# Finding the pressure at which BaAl2PbO6 (R32) reaches a wanted lattice parameter a

Problem: at which pressure does the lattice parameter a of BaAl2PbO6 (R32) reach 5.465 Å, within 0.006 Å? I answer this with PBE calculations in VASP 6.6.1. For the calculations, I am limited to 0, 3, 6 and 12 GPa.

Starting at 12 GPa, I get 5.347 Å. The result is too low. I know that pressure usually shortens the lattice parameters, so the next setting is 6 GPa. It gives 5.401 Å. I draw a straight line through the last two results. It meets the target near -1.1 GPa, so I run at 0 GPa, the closest setting, and get 5.463 Å. The result lies within the tolerance, and I end the search.

The table below lists every run I made, in the order I made them.

| pressure (GPa) | a (Å) |
|---|---|
| 12 | 5.347 |
| 6 | 5.401 |
| 0 | 5.463 |